Screening crystals that contain cadmium for a target band gap

Search among 16 crystals that contain cadmium for a band gap of 3.237 eV, within 0.100 eV. Method: HSEsol in VASP, one candidate per run. Structures: relaxed with r2SCAN prior to these calculations.

Known mean atomic mass for all candidates:

```
candidate             mean atomic mass (u)
Cd2Si (antifluorite)                  84.3
MgZn2CdO4 (Amm2)                      41.4
Cd5Se2S3 (R3m)                        81.6
Zn3Cd3Se2S4 (P3m1)                    68.3
CdGeP2 (I-42d)                        61.7
Mg4CdO5 (I-4m2)                       29.0
Mg3ZnCd4O8 (P1)                       44.7
CdO (rock salt)                       64.2
CdCu2GeTe4 (I-4)                     102.8
Cd2Hg3Se2S3 (R3m)                    108.1
Sc2CdTe4 (I-4)                       101.8
CdTe (zinc blende)                   120.0
Cd4TeSe2S (Pmmm)                      95.9
Sc2Al3InCd3O12 (Cm)                   38.8
CdTe (wurtzite)                      120.0
HgCdTe2 (P3m1)                       142.1
```

The choice relies on earlier results for crystals that contain cadmium: where the mean atomic mass is higher, the band gap is mostly smaller.

First candidate: CdGeP2. Its band gap is 1.601 eV. The value is too low. Mg4CdO5, with a lower mean atomic mass of 29.0 u, comes next and gives 3.260 eV. This is the crystal that was sought. The search ends.